Which biaxial strain in its plane gives ZrNCl (single layer) a mean nearest-neighbour distance of 2.3235 Å? The tolerance is 0.0020 Å. Runs with CHGNet 0.3.0 in the chgnet package settle this. Each run must use one of the settings -2.4, -1.2, 0, +1.2 and +2.4 %.

At +2.4 % the result is 2.3281 Å. The result up to now is too high. The relevant fact is that stretching a crystal usually moves its atoms apart. This points toward 0 %. At 0 % the value is 2.3145 Å. By a linear estimate, the target lies near +1.6 %. The next run uses +1.2 %, which is nearest. It gives 2.3223 Å. This lies within the tolerance, and the search ends.